Goal: find the biaxial strain in the (001) plane at which the strain normal to the plane of BaSrZr2O6 (P4/mmm) is 0.421 %, give or take 0.080 %. The calculations are done with rigid-ion Morse in LAMMPS. Only a fixed set of settings is available for runs, namely -2, -1, +1 and +2 %.

Our first run is at +2 %, with a result of -0.744 %. Running -1 % next gives 0.412 %. The choice of side comes from the fact that a crystal that is stretched in a plane usually gets thinner across it, and the value before it was too low. The target of 0.421 % is met within the tolerance, and the search ends here.